We search 11 crystals that contain tin for a density of 7.03 g/cm³, allowing 0.05 g/cm³. One candidate at a time is calculated with PBEsol+SOC in the unnamed plane-wave code.

The mean atomic mass of each candidate is already known and is listed below.

```
candidate	structure	mean atomic mass (u)
MgSnSe3	R-3	76.0
SnTe	rock salt	123.2
SrSn3	Cu3Au type	110.9
YSn3	Cu3Au type	111.3
GeSnSe2	R-3m	87.3
GeSn	I-4m2	95.7
CaSn3	Cu3Au type	99.1
AuSn	NiAs type	157.8
KLaSn2O6	P4/mmm	51.1
SnO2	P4_2/nmc	50.2
BaSn3	Cu3Au type	123.4
```

Among crystals that contain tin, a higher mean atomic mass mostly goes with a higher density, as earlier results show. The search uses this to pick candidates.

The first candidate is GeSnSe2, with a density of 6.09 g/cm³. The value falls short of the target. A crystal with a higher mean atomic mass is next, SrSn3 with 110.9 u, and it gives 6.75 g/cm³. The linear estimate from the last two results places the target near a mean atomic mass of 120.9 u. The closest candidate left is SnTe (123.2 u), which yields 6.58 g/cm³. The rule of thumb fails for SnTe, whose result moved away from the target. The mean atomic mass is therefore not the only thing that counts. We are below the target, so I chose BaSn3, which has a higher mean atomic mass (123.4 u). The calculation gives 7.05 g/cm³. That meets the tolerance. The search ends here after four runs.